# Which pressure gives the wanted minimum optical phonon frequency for BaZrO3 (cubic perovskite)

This search looks for the pressure that gives BaZrO3 (cubic perovskite) a minimum optical phonon frequency of 139 cm⁻¹. The tolerance is 1 cm⁻¹. Each run uses rigid-ion Morse in LAMMPS. Only 0, 3, 6 and 9 GPa can be used. Other settings are not available for runs.

At 0 GPa, the first calculation gives 135 cm⁻¹. Run one sat at the edge of the available settings. It came out too low. The remaining candidates all lie on one side. Next is 6 GPa. Its value is 142 cm⁻¹. The last two runs suggest, on a straight line, a setting of about 3.4 GPa. The nearest available one is 3 GPa. At 3 GPa, the value is 139 cm⁻¹. This is within the tolerance. The search ends.

The table lists all runs described above. They appear in the order they were made.

| pressure (GPa) | min. optical phonon at Γ (cm⁻¹) |
|---|---|
| 0 | 135 |
| 6 | 142 |
| 3 | 139 |